## Matching a required density among crystals that contain iron

Which of 14 crystals that contain iron reaches a density of 6.853 g/cm³, within 0.300 g/cm³? Candidates are calculated one after another with PBEsol in the unnamed code.

Each candidate's mean atomic mass is known in advance:

```
candidate         structure  mean atomic mass (u)
RbFeF4               P4/mmm                    36
FePb                  P2_13                   132
Li2FeCoO4             I-4m2                    24
GaFe2BiO6                R3                    49
Fe6CoNi2Pd2Pt            Cm                    77
FeCo2Pt4               R-3m                   136
BaFe2Se3               Pnma                    81
Sc2FeCoO6                R3                    30
Fe2SbAs                Amm2                    77
Fe3Se4                 C2/m                    69
BaFe2As2             I4/mmm                    80
FeCo3Si3Ge               R3                    49
Fe2CoNi2               I4mm                    58
FeNiSb         half-Heusler                    79
```

For crystals that contain iron, earlier results link a higher mean atomic mass to a higher density in most cases. This trend guides which candidate comes next. Starting with FePb, the calculated density is 12.041 g/cm³. To bring the value down, BaFe2As2 (mean atomic mass 80 u, so lower) is tried: 7.047 g/cm³. This is close enough to 6.853 g/cm³. The crystal sought has been found after two runs.